For HfS2 (R-3m), the aim is a mean nearest-neighbour distance of 2.563 Å, within 0.001 Å, and the share of Hf replaced by Zr needed for it is sought through calculations with r2SCAN+D3(BJ) in VASP. Runs could be performed at 0, 25, 50, 75 and 100 % and at no other settings.

The first run, at 75 %, gives 2.546 Å. Too low as it stands, the result leaves the direction open, so the next run is placed at 25 %. It gives 2.537 Å. Going the other way to 100 % gives 2.563 Å, since the last step led away from the target. That result is within the tolerance, and no further runs were needed.